# Worked exercise: setting the density of WN (P6_3/mmc) through the biaxial strain in the (0001) plane

For WN (P6_3/mmc), the question was which biaxial strain in the (0001) plane would bring the density to 16.573 g/cm³, within 0.070 g/cm³. Runs with PBEsol in Quantum ESPRESSO were made to settle it. Runs could be carried out only at -3, -1.5, 0, +1.5 and +3 %, so the search was restricted to these settings.

We began at 0 % and obtained 16.433 g/cm³.

Given a value that was too low, and given that stretching a crystal usually lowers its density, the search moved to -1.5 %. The calculation returned 16.788 g/cm³. Between -1.5 % and 0 % there were no further settings to try. The target, 16.573 g/cm³, lay between their results, and both missed it by more than the tolerance. The closest result was 16.433 g/cm³, from 0 %. A linear interpolation reached the target at about -0.6 %.